At which strain along [11-20] under uniaxial stress does the minimum direct gap of Se (P3_221) come to 0.756 eV, within a tolerance of 0.008 eV? To answer this, a series of rSCAN calculations was run in GPAW. The calculations start from crystal structures that had already been relaxed with PBE+D3(BJ). Calculations are available only at -1.5, 0, +1.5 and +3 %, so the answer can be given only in terms of these settings.

Starting at 0 %, the first run returns 0.714 eV. The value lies below the target, but one run alone cannot show which way to go, and a second run at -1.5 % therefore follows. It gives 0.641 eV. A linear estimate based on the last two runs puts the target near +0.9 %. Since the closest setting available is +1.5 %, the run is made there, with a result of 0.751 eV. With this value inside the tolerance, the search is complete, having taken three runs in total.